This search goes through 9 crystals that contain boron to find a mean nearest-neighbour distance of 2.35 Å, within 0.03 Å. We calculate the mean nearest-neighbour distance with AM05 in SIESTA 5.4.2 for one crystal at a time.

Each candidate comes with a known mean atomic mass, as listed below:

| candidate | mean atomic mass (u) |
|---|---|
| InB3P4 (P-43m) | 33.89 |
| AlBSb2 (Cm) | 70.33 |
| BN (zinc blende) | 12.41 |
| ZrHfSiB (P4/mmm) | 77.15 |
| AlBAs2 (R3m) | 46.91 |
| BAs (zinc blende) | 42.87 |
| GaCuBTe4 (I-4) | 93.50 |
| AgBF4 (Cmcm) | 32.45 |
| B4PN3 (P-43m) | 14.53 |

Earlier results for crystals that contain boron guide the search. In these crystals, the mean nearest-neighbour distance is mostly larger when the mean atomic mass is higher. We begin with B4PN3 and obtain 1.66 Å. The result lies below the target. We therefore turn to AlBSb2, whose mean atomic mass of 70.33 u is higher, and obtain 2.30 Å. A linear estimate gives a mean atomic mass of about 74.69 u. ZrHfSiB comes nearest among the remaining candidates, with 77.15 u, and its result is 2.54 Å. The search ends here without a match. The results so far, together with the rule that guides the search, place the wanted crystal at a mean atomic mass between 70.33 u and 77.15 u, but none of the untried candidates falls in that range. The closest result is that of AlBSb2, at 2.30 Å.